We have 10 crystals that contain aluminium. We want one with an elastic constant C11 of 70.6 GPa, give or take 3.0 GPa. Each candidate is calculated in turn with PBE+D3(BJ) in CP2K.

The formation energy of every candidate is known from earlier calculations. Here they are.

| candidate | structure | formation energy (eV/atom) |
|---|---|---|
| BaAlGe | P-6m2 | -0.492 |
| LaAlS3 | I-4m2 | -1.587 |
| AlIn2As3 | I-4m2 | -0.252 |
| MgAl2As2 | R-3m | -0.310 |
| AlInSbP | P3m1 | -0.191 |
| BaAlSi | P-6m2 | -0.393 |
| LiAlAg2 | Heusler | -0.283 |
| Al5As3P2 | R3m | -0.495 |
| AlInBi2 | P3m1 | 0.125 |
| Al2SeS | P-6m2 | -0.793 |

We know something from earlier results. In crystals that contain aluminium, the elastic constant C11 is mostly lower when the formation energy is higher. The search uses this.

We start with AlIn2As3. The result is 106.6 GPa.

Too high. The next choice is AlInBi2, whose formation energy is higher, at 0.125 eV/atom. Its result is 63.3 GPa.

The result is too low. AlInSbP has a lower formation energy, namely -0.191 eV/atom. It comes out at 101.4 GPa.

The search ends here without a match. From the results so far and the rule that guided the search, the wanted crystal should have a formation energy between -0.191 eV/atom and 0.125 eV/atom. None of the untried candidates has a formation energy in that range. The closest result was that of AlInBi2, at 63.3 GPa.